**Finding the pressure that gives NiSi3P4 (I-42m) a chosen maximum zone-centre phonon frequency without LO shift**

Goal: a maximum zone-centre phonon frequency without LO shift of 430 cm⁻¹ for NiSi3P4 (I-42m), within 3 cm⁻¹, by choosing the pressure. Method: MACE-MPA-0, run in MACE 0.3.16. Runs are available only at 0, 2, 4 and 6 GPa.

The search starts at 0 GPa, which gives 393 cm⁻¹. The first run used an extreme setting. Its value is too low. Only settings on one side remain. The next run uses 2 GPa. It gives 412 cm⁻¹. A straight line through the last two runs reaches the target at about 3.9 GPa. The nearest available setting is 4 GPa. It gives 430 cm⁻¹. The result is close enough to 430 cm⁻¹. The search is complete after three runs.